The question is at which biaxial strain in the (010) plane the volume per atom of Y3Sc2In3N8 (Cm) reaches 13.530 Å³, within 0.030 Å³. Calculations with r2SCAN in VASP 6.6.1 answer it. Calculations are available only at 0, +1, +2 and +3 %, so the answer must be chosen from these settings.

Starting at +3 % gives 13.730 Å³. Because stretching a crystal usually gives it more volume, a value that is too high calls for a move to +1 %. That setting gives 13.325 Å³. The last two points, joined by a straight line, meet the target at roughly +2.0 %. The closest available setting is +2 %, with a result of 13.526 Å³. This meets the target of 13.530 Å³ within the tolerance, and no further runs are needed.